This search fixes the share of N replaced by P for which AlGa5N6 (Cm) reaches a volume per atom of 17.1 Å³, give or take 0.6 Å³. Calculations: PBEsol, VASP 6.6.1. The only settings we can calculate are 0, 16.7, 50, 83.3 and 100 %.

We start at 100 % and get 20.2 Å³. At the extreme setting tried first, the value is too high, so only one direction is open. The next run takes 83.3 % and returns 18.3 Å³. The trend is right but the step too small. We push on to 50 % and obtain 15.1 Å³. Neither 50 % nor 83.3 % gives a result within the tolerance of the target value, although 17.1 Å³ lies between them and the two settings are neighbours. 83.3 % is closer, at 18.3 Å³. Drawing a straight line between the two results, the target falls at about 71 %.

The following table collects the runs above in chronological order.

```
share replaced (%),volume per atom (Å³)
100,20.2
83.3,18.3
50,15.1
```